Search over pressure for LiAlSi (half-Heusler). Goal: change in volume per atom = −3.309 % within 0.400 %. Runs: LDA, ABINIT 10.8.3. Runs are available only at 2.5, 5, 7.5 and 10 GPa.

Run 1, at 7.5 GPa: −8.710 %.

To see which way to go from a value that is too low, run at 2.5 GPa. It gives −3.354 %. The result is close enough to −3.309 %. Search ends.